The question was which of 8 crystals with the rock-salt structure had a lattice parameter a of 5.6327 Å, within 0.0400 Å. We calculated the lattice parameter a one candidate at a time, with SOGGA in VASP.

For every candidate the mean atomic mass was on hand from the start, listed in the table below.

```
candidate	mean atomic mass (u)
PtS	113.6
ScAs	59.9
InP	72.9
ZnTe	96.5
CdO	64.2
YN	51.5
CoO	37.5
InAs	94.9
```

For crystals with the rock-salt structure, earlier results suggested that when the mean atomic mass was higher, the lattice parameter a was mostly larger too. That steered the choice.

Our first calculation was for InP and gave a lattice parameter a of 5.4305 Å. It was too low, so we went for a crystal with a higher mean atomic mass. That was ZnTe, at 96.5 u, and it came out at 5.6234 Å. So this was the crystal we had been looking for.